Among 13 crystals of space group Imm2 that contain selenium, I look for one with an effective hole mass of 0.568 mₑ, allowing 0.020 mₑ either way. Each candidate is calculated separately with PBEsol in VASP.

For each candidate, the band gap is known from earlier calculations and is given here.

| candidate | band gap (eV) |
|---|---|
| Zn5SeS4 | 1.8 |
| Zn3TeSeS | 1.0 |
| Cd3SeS2 | 0.8 |
| MgZn2Se3 | 1.6 |
| Zn5Te2Se2S | 1.0 |
| Mg3Pb2SeS4 | 0.9 |
| Mg7SeS6 | 2.8 |
| Zn5TeSe3S | 1.0 |
| Zn3CdHgSe5 | 0.4 |
| Be2HgTe2Se | 0.8 |
| ZnCd2SeS2 | 1.0 |
| Mg5TeSe4 | 1.8 |
| MgZn2SeS2 | 2.0 |

Earlier results for crystals of space group Imm2 that contain selenium show that those with a larger band gap mostly have a larger effective hole mass. I use this to guide my choice.

First I calculate Zn5Te2Se2S, which gives 0.213 mₑ. To bring the value up, I go to a crystal with a larger band gap: Mg5TeSe4 (1.8 eV). It gives 0.560 mₑ. This candidate is the one I wanted, found after two runs.